Calculations with GPAW at the PBE level are used to find the pressure at which TlPbI3 (cubic perovskite) has a minimum direct gap of 0.68 eV ± 0.05 eV. Calculations are available only at 0, 2, 4 and 6 GPa.

A first calculation at 0 GPa gives 1.36 eV.

4 GPa is run second. The first run used an extreme setting and gave too high a value, which leaves only settings on one side. The value for 4 GPa is 0.69 eV. This value meets the target within the tolerance, and the search is finished after two runs.